This record follows a search for the share of O replaced by Se that brings the mean nearest-neighbour distance of SrO (rock salt) to 3.0832 Å, within 0.0300 Å. All runs used PBEsol in Quantum ESPRESSO 7.5. Calculations are available only at the following settings: 0, 25, 50, 75 and 100 %.

The first run, at 50 %, gives 2.8905 Å. Too low. Since one point says nothing about the direction, we make a second run at 25 %, which gives 2.7492 Å. The last two runs, joined by a straight line, point to about 84 %. The nearest available setting is 75 %. It gives 3.0058 Å. From a linear estimate based on the last two runs, the target should lie at about 90 %. Running at 100 %, the closest available setting, gives 3.0977 Å. This is within the tolerance, so the search stops here.

All runs mentioned above appear in the table below, listed in the order in which they were made.

```
share replaced (%)  mean nearest-neighbour distance (Å)
50                                               2.8905
25                                               2.7492
75                                               3.0058
100                                              3.0977
```